Calculations with r2SCAN in the unnamed plane-wave code are made for one candidate at a time, to find which of 13 crystals of space group P-6m2 has a minimum direct gap of 0.73 eV within 0.09 eV. Earlier calculations give the following values of the formation energy for the candidates.

| candidate | formation energy (eV/atom) |
|---|---|
| Ca3SiTe | -0.907 |
| Sc2AlBiO6 | -2.749 |
| Ca3BiP | -0.946 |
| CsBa2AsBr2 | -1.910 |
| ZnCdO2 | -1.264 |
| Y2BeAs2Te | -1.079 |
| LuGaIn2O6 | -2.300 |
| ScGaIn2O6 | -2.364 |
| Cd2BrCl3 | -1.132 |
| Rb3K3Bi2 | -0.488 |
| Mg4Se3S | -1.470 |
| AlGaIn2S6 | -0.806 |
| ScAlN2 | -1.623 |

Among crystals of space group P-6m2, a smaller minimum direct gap is mostly seen where the formation energy is higher, according to earlier results. This guides the selection. A minimum direct gap of 1.36 eV is obtained for the first candidate, CsBa2AsBr2. Too high a value is obtained, so the search moves to a higher formation energy. For Mg4Se3S, with -1.470 eV/atom, the result is 2.90 eV. Contrary to the rule of thumb, Mg4Se3S gives a value further from the target, which shows that the formation energy is not the only factor. The search goes on. Since the target has been exceeded, Rb3K3Bi2 is chosen for its higher formation energy of -0.488 eV/atom, and it gives 0.35 eV. Linear estimation from the last two results gives a formation energy of about -0.634 eV/atom. The nearest remaining candidate, AlGaIn2S6 (-0.806 eV/atom), is calculated and gives 0.77 eV. The target is met by this crystal, so no further candidates are examined.